Calculations with r2SCAN+D3(BJ) in the unnamed code are used to find the strain along [100] under uniaxial stress at which the effective hole mass of AgNO2 (Imm2) comes to 1.57 mₑ, within 0.01 mₑ. Calculations can be run only at the settings -1.2, 0, +1.2 and +2.4 %, so the answer has to be taken from among these values.

The result of the first run, at 0 %, is 1.61 mₑ. This is too high. With only one run, the direction is not yet known, so a second run is made at +1.2 %. It gives 1.64 mₑ. A straight line through the last two runs reaches the target at about -1.6 %. The nearest available setting is -1.2 %, which gives 1.57 mₑ. The target, 1.57 mₑ, is reached within the tolerance, so the search ends.